Selection from crystals of space group R-3m for a given volume per atom

14 crystals of space group R-3m are candidates. Target volume per atom: 11.567 Å³, within 0.500 Å³. Each is calculated in turn with PBEsol in Quantum ESPRESSO. Each candidate with its known mean atomic mass:

```
candidate   mean atomic mass (u)
BaTiF6                        37
LiAgH2                        29
Al2NiAg                       55
BaZnO2                        59
NaVO2                         26
GaIn3N4                       59
AlGaAg6F12                    49
YScAl2P4                      39
Y2In3N5                       59
Al2PN                         25
Cu3AgO2                       55
FeO                           36
Bi4Se3                       153
AlAu                         112
```

For crystals of space group R-3m, earlier results link a higher mean atomic mass mostly to a larger volume per atom, which guides the next choice. The first candidate, Al2NiAg, gives 14.157 Å³. This is too high, so a crystal with a lower mean atomic mass is taken next: YScAl2P4, whose mean atomic mass is 39 u. It gives 17.925 Å³. The result for YScAl2P4 goes the wrong way. Mean atomic mass does not decide everything. Search goes on. To bring the result down, Al2PN was tried, having a lower mean atomic mass of 25 u. It gives 11.824 Å³. This crystal meets the target of 11.567 Å³ within tolerance. Search ends.